**Ga4SbAsP2 (Pmm2): the biaxial strain in the (100) plane required for a given density**

What biaxial strain in the (100) plane brings the density of Ga4SbAsP2 (Pmm2) to 4.653 g/cm³, within 0.010 g/cm³? This was settled by calculations with GFN1-xTB, using tblite. No runs can be made at settings other than -2, -1, 0, +1 and +2 %.

First, a run at 0 % was made, giving 4.592 g/cm³. It is known that stretching a crystal usually lowers its density. With the current value too low, the search was therefore moved to -2 %, where 4.705 g/cm³ was found. A straight line through the last two runs reaches the target at about -1.1 %. The nearest available setting, -1 %, was run next and gave 4.653 g/cm³. The tolerance is met by this value, so the search was concluded.